## Locating a prescribed mean nearest-neighbour distance within crystals with the rock-salt structure

The aim is to find, among 10 crystals with the rock-salt structure, one with a mean nearest-neighbour distance of 3.156 Å, within 0.030 Å. Candidates are calculated one after the other with LAK in VASP. Known beforehand for all candidates is the mean atomic mass, given here:

| candidate | mean atomic mass (u) |
|---|---|
| AlAs | 51 |
| SrSe | 83 |
| CaS | 36 |
| AlP | 29 |
| CsF | 76 |
| ScSb | 83 |
| MgTe | 76 |
| CaTe | 84 |
| SrO | 52 |
| ScN | 29 |

Among crystals with the rock-salt structure, a higher mean atomic mass has mostly gone with a larger mean nearest-neighbour distance in earlier results. The search uses this as a guide. The first candidate is CsF. Its mean nearest-neighbour distance comes out as 3.004 Å. This is too low, so the next candidate has a higher mean atomic mass: CaTe, with 84 u. It gives 3.221 Å. Above target, so the next candidate is SrSe, with a lower mean atomic mass of 83 u. It gives 3.162 Å. This crystal is the one sought, and the search stops after three runs.